### A search for a target minimum direct gap of W3MoTe3Se5 (P3m1) by adjusting the biaxial strain in the (0001) plane

The aim is to find the biaxial strain in the (0001) plane at which the minimum direct gap of W3MoTe3Se5 (P3m1) reaches 0.16 eV, within 0.01 eV. Calculations with PBE in GPAW 26.7.0 are used to answer this. The calculations used crystal structures that had been relaxed beforehand with rev-vdW-DF2. At settings other than -1.5, -1, -0.5 and 0 %, no runs could be done.

At -0.5 %, the first calculation gives 0.22 eV. Too high so far, and with only one run the direction is not known. A second run at -1.5 % gives 0.34 eV. The last two runs give a linear estimate of about 0.00 %. The nearest setting to this is 0 %, where the result is 0.16 eV. This meets the target within the tolerance, which ended the search.